The density of CdTe (zinc blende) should reach 6.02 g/cm³ within 0.01 g/cm³. The biaxial strain in the (111) plane is varied to find the point. Method: WC, program: GPAW 26.7.0. The available settings are -2, -1, 0, +1 and +2 %. No others can be run.

Starting point: +2 %. Result: 5.75 g/cm³.

Current value: too low. Since stretching a crystal usually lowers its density, the search moves toward 0 %. The run at 0 % gives 5.88 g/cm³.

Drawing a straight line through the two latest runs points to about -2.2 %. So the next run is at -2 %, which gives 6.02 g/cm³.

This lies within the tolerance. The search ends.